We search for the pressure that brings the maximum zone-centre phonon frequency without LO shift of AlP (wurtzite) to 437.2 cm⁻¹ within 0.4 cm⁻¹, using PBEsol in Quantum ESPRESSO. We can run calculations only at 0, 0.5, 1 and 1.5 GPa.

Starting at 0 GPa, the result is 434.0 cm⁻¹. The first run takes the outermost setting and undershoots the target. With settings available on one side only, 0.5 GPa comes next and produces 437.0 cm⁻¹. That meets the target of 437.2 cm⁻¹ within the tolerance, and the search stops.